This search aimed to find, among 9 crystals that contain carbon, one whose minimum direct gap came within 0.090 eV of 1.395 eV. Each candidate was calculated in turn with revPBE using FLEUR. The structures used here had previously been relaxed with PBE. The mean atomic mass of each candidate was already known and is listed in the following table.

```json
[
  {"candidate": "VGaC2", "structure": "P6_3mc", "mean atomic mass (u)": 36},
  {"candidate": "SiC", "structure": "P6_3mc", "mean atomic mass (u)": 20},
  {"candidate": "NbGaC2", "structure": "P6_3mc", "mean atomic mass (u)": 47},
  {"candidate": "SiC", "structure": "zinc blende", "mean atomic mass (u)": 20},
  {"candidate": "HfSiC2", "structure": "R3m", "mean atomic mass (u)": 58},
  {"candidate": "TiSiC2", "structure": "P3m1", "mean atomic mass (u)": 25},
  {"candidate": "TaGaC2", "structure": "P6_3mc", "mean atomic mass (u)": 69},
  {"candidate": "SiC", "structure": "P3m1", "mean atomic mass (u)": 20},
  {"candidate": "TiSiC2", "structure": "P6_3mc", "mean atomic mass (u)": 25}
]
```

Among crystals that contain carbon, earlier results had shown that a higher mean atomic mass was mostly accompanied by a smaller minimum direct gap. I used this to choose the next candidate.

For the first candidate, SiC (P6_3mc), the calculation gave a minimum direct gap of 3.136 eV.

Since the result was too high, the next candidate was chosen with a higher mean atomic mass. This was NbGaC2 (47 u), which gave 1.002 eV.

The value fell short of the target, and VGaC2, whose mean atomic mass of 36 u was lower, was calculated next. It gave 0.784 eV.

With VGaC2, the value moved further from the target, against expectation. This indicated that other factors besides the mean atomic mass played a part, and the search continued. Since the result was too low, the next candidate was chosen with a lower mean atomic mass. This was TiSiC2 (P3m1) (25 u), which gave 1.392 eV.

The search was complete when TiSiC2 (P3m1) gave 1.392 eV, meeting the target of 1.395 eV after four runs.